## The strain along [100] under uniaxial stress that gives Sr2HfTiO6 (P4/mmm) a chosen transverse strain

Runs with PBEsol in VASP 6.6.1 search for the strain along [100] under uniaxial stress that brings the transverse strain of Sr2HfTiO6 (P4/mmm) to −0.24 %, within 0.05 %. Runs are possible only at -2, -1, +1 and +2 %.

The first run, at +2 %, gives −0.49 %.
Because a crystal that is stretched in one direction usually shrinks across it, a value that is too low calls for a move toward +1 %. There the result is −0.25 %.
This lies within the tolerance. Done in two runs.